## Pressure as a route to a target minimum direct gap in TaNb2AsO10 (Pm)

The pressure is varied until the minimum direct gap of TaNb2AsO10 (Pm) comes to 1.040 eV, within 0.020 eV. The runs use PBEsol in VASP. Only 0, 4, 8, 12 and 16 GPa are possible as settings for the runs.

The first run, at 0 GPa, gives 0.709 eV. An end setting was tried first, and the value it gave lies below the target. The remaining candidates are therefore all on one side. 4 GPa is next and yields 0.797 eV. By a linear estimate from the last two runs, the target lies at about 15.0 GPa. The next run uses the nearest setting, 16 GPa, and gives 1.054 eV. This is within the tolerance. The search is complete.